At which pressure does the band gap of LiCl (rock salt) reach 7.983 eV, within 0.008 eV? Calculations with HSE03 in VASP 6.6.1 are used to answer this. Geometries were taken from an earlier relaxation with PBEsol. Calculations are available at 0, 2, 4 and 6 GPa and at no other settings.

The search opens with a run at 2 GPa, which gives 7.964 eV. With only one value, and that one below the target, the direction of the next step is not yet known. A run at 4 GPa is therefore added, giving 8.004 eV. For the target of 7.983 eV, the search ends without a match. The adjacent settings 2 GPa and 4 GPa fall on either side of it, neither within the tolerance. Closest is 2 GPa, at 7.964 eV, and a straight line between the two results meets the target near 2.9 GPa.